## Finding a crystal with a wanted density among crystals of space group I4/mcm

The aim is to find, among 12 crystals of space group I4/mcm, a crystal whose density is 4.9 g/cm³ within 0.3 g/cm³. Each candidate is calculated in turn with AM05 in SIESTA.

The table gives the mean atomic mass, already known, for every candidate.

| candidate | mean atomic mass (u) |
|---|---|
| V5SiB2 | 38.05 |
| ZnPbTe2 | 131.94 |
| SrTiO3 | 36.70 |
| SnPbO3 | 74.78 |
| ZnSnO3 | 46.42 |
| LaAlO3 | 42.78 |
| CaSnO3 | 41.36 |
| SrZrO3 | 45.37 |
| KInTe2 | 102.28 |
| SrSnO3 | 50.87 |
| AuPb2 | 203.79 |
| Cd2Au | 140.60 |

Within crystals of space group I4/mcm, mean atomic mass and density mostly rise together in earlier results, with a higher mean atomic mass giving a higher density. This guides which candidate comes next. The first calculation, for ZnPbTe2, gives 7.9 g/cm³. That lies above the target. Choosing a lower mean atomic mass leads to SnPbO3, at 74.78 u, which gives 9.0 g/cm³. Contrary to the rule of thumb, SnPbO3 lands further from the target. Mean atomic mass alone does not decide the outcome, and the search continues. Since the value is too high, SrTiO3 follows, with its lower mean atomic mass of 36.70 u. The result is 5.1 g/cm³. This crystal is the one that was looked for, so the search ends here.